# Finding the biaxial strain in the (0001) plane that gives Al4C3 (R-3m) a target basal-plane lattice thermal conductivity at 300 K

For Al4C3 (R-3m), the biaxial strain in the (0001) plane is varied until the basal-plane lattice thermal conductivity at 300 K comes to 27.09 W/(m K) within 0.50 W/(m K). Runs use UPET with PET-OMat-S. Calculations can be run at -2.4, -1.6, -0.8 and 0 % and at no other settings.

Starting at 0 %, the result is 23.73 W/(m K). The value from the first run, made at an end of the range, is too low. The settings left all lie on one side. The next run uses −1.6 % and yields 30.67 W/(m K).

The last two runs give a linear estimate of about −0.77 %, so the next run is at −0.8 %, the nearest available setting. It gives 27.22 W/(m K). This meets the target 27.09 W/(m K) within the tolerance. The search ends here, after three runs.